The aim is to identify, among 9 crystals that contain titanium, one whose mean nearest-neighbour distance equals 2.1186 Å within 0.0100 Å. Each candidate is calculated separately in SevenNet using SevenNet-l3i5+D3(BJ).

The values of the mean atomic mass, known beforehand for all candidates, are given in the table below.

| candidate | mean atomic mass (u) |
|---|---|
| ZrHf2TiO8 (I-42m) | 52.0 |
| HfTi3O8 (Immm) | 37.5 |
| HfTiS4 (P-3m1) | 59.1 |
| TiC3O8 (C2) | 17.7 |
| HfTiF8 (P2) | 37.8 |
| SrTiSnPbO6 (P4mm) | 55.7 |
| Ti2GeO6 (C222) | 29.4 |
| SrTiO3 (cubic perovskite) | 36.7 |
| TiO2 (P6_222) | 26.6 |

The search is guided by earlier results for crystals that contain titanium: in these, a higher mean atomic mass is mostly accompanied by a larger mean nearest-neighbour distance. Calculated first, HfTiS4 gives a mean nearest-neighbour distance of 2.4779 Å. With the value too high, HfTiF8 is chosen next for its lower mean atomic mass of 37.8 u. The calculation returns 1.8796 Å. This lies below the target. With its higher mean atomic mass of 52.0 u, ZrHf2TiO8 is calculated next and gives 1.9775 Å. Too low. The search turns to SrTiSnPbO6, whose mean atomic mass of 55.7 u is higher, and finds 2.1109 Å. This is close enough to the target of 2.1186 Å, and the search concludes with this crystal after four runs.